The biaxial strain in the (001) plane is adjusted until the mean nearest-neighbour distance of NbCr2RuCN (Pm) lies within 0.0010 Å of 1.9771 Å. Each run uses PBE as implemented in the unnamed code. Only the settings -1, 0, +1 and +2 % are accessible in the calculations.

The initial setting is 0 %. It gives 1.9685 Å. This value is too low. A single run does not show which way to go, so a second run is made at −1 %. It gives 1.9773 Å. With this result, the target of 1.9771 Å is met within the tolerance. The search is complete. Between the runs, the value 1.9771 Å is crossed at about −0.98 %, according to interpolation.